You vary the biaxial strain in the (001) plane for CdO (rock salt) until its density comes to 8.23 g/cm³ within 0.01 g/cm³. The calculations run in UPET 0.3.1 with PET-OMAD-S. You can run the calculation only at -1.6, -0.8, 0, +0.8 and +1.6 %.

You start at +0.8 % and obtain 8.16 g/cm³. The current value is too low. From physics we know that stretching a crystal usually lowers its density, so −0.8 % is the sensible next choice. It yields 8.29 g/cm³. A linear estimate from the last two runs points to about −0.06 %. You take the closest setting, 0 %, and get 8.23 g/cm³. This lies within the tolerance, so the search stops.